**Crystals that contain phosphorus with a given effective hole mass**

Which of 11 crystals that contain phosphorus has an effective hole mass of 0.406 mₑ, within 0.007 mₑ? The effective hole mass is calculated for one candidate at a time with MS2 in GPAW. The crystal structures were relaxed beforehand with PBEsol. The table lists the band gap of each candidate as obtained in earlier calculations.

```
candidate           band gap (eV)
Al3SbAsP (P3m1)               0.8
Al2B2PN3 (Pm)                 1.6
Ga3AsP2 (Cm)                  1.5
Al2AsP (R3m)                  1.7
Ga5InSb3P3 (Pm)               0.5
Al2GaInSbAsP2 (Pm)            0.7
Al8As5P3 (Pm)                 1.7
Al3AsP2 (Cm)                  2.1
Al3As2P (P3m1)                1.7
GaAlP2 (P3m1)                 1.9
AlInAsP (Pmm2)                1.4
```

Candidates are selected according to a trend among crystals that contain phosphorus: earlier results show that a larger band gap mostly goes with a larger effective hole mass. For Al2GaInSbAsP2, the first candidate, the effective hole mass comes out as 0.230 mₑ. To raise the result, Al2AsP, with a larger band gap of 1.7 eV, is calculated next: 0.325 mₑ. Too low, so the search turns to a larger band gap, choosing Al3AsP2 (2.1 eV), which gives 0.405 mₑ. This meets the target of 0.406 mₑ within the tolerance, so the crystal is the one looked for.